Calculations with WC (FLEUR) were run on one candidate after the other to find which of 13 crystals of four elements has a minimum direct gap of 0.70 eV, with a tolerance of 0.10 eV. The geometries used here come from an earlier relaxation with PBE+D3(BJ).

Each candidate's mean atomic mass, known before the search, is shown below.

<table>
<tr><th>candidate</th><th>structure</th><th>mean atomic mass (u)</th></tr>
<tr><td>GaIn3Se3S</td><td>P3m1</td><td>85.39</td></tr>
<tr><td>LiLaPCl</td><td>R3m</td><td>53.07</td></tr>
<tr><td>BiSbTeSe2</td><td>R3m</td><td>123.26</td></tr>
<tr><td>WMoSeS3</td><td>P3m1</td><td>75.82</td></tr>
<tr><td>Rb2CaH2Cl2</td><td>P4/mmm</td><td>40.56</td></tr>
<tr><td>K2CaH2I2</td><td>P4/mmm</td><td>53.44</td></tr>
<tr><td>GaInSeS</td><td>R3m</td><td>73.89</td></tr>
<tr><td>HfPtSe2S2</td><td>Pm</td><td>99.27</td></tr>
<tr><td>ScCuBr2Cl2</td><td>Cm</td><td>56.53</td></tr>
<tr><td>Na2CaH2Cl2</td><td>P4/mmm</td><td>22.71</td></tr>
<tr><td>ScSbTeSe2</td><td>R3m</td><td>90.45</td></tr>
<tr><td>Ga3InSe3S</td><td>P3m1</td><td>74.12</td></tr>
<tr><td>ZrHfSe2S2</td><td>Pm</td><td>81.96</td></tr>
</table>

Since, for crystals of four elements, a higher mean atomic mass has mostly been found together with a smaller minimum direct gap, this trend served as a guide for the choice.

Calculation starts with Na2CaH2Cl2, which gives 2.52 eV. The value lies above the target. The search therefore moves to ScCuBr2Cl2, whose mean atomic mass of 56.53 u is higher, and obtains 0.68 eV. Because this result lies within the tolerance, this crystal is the one sought, identified after two runs.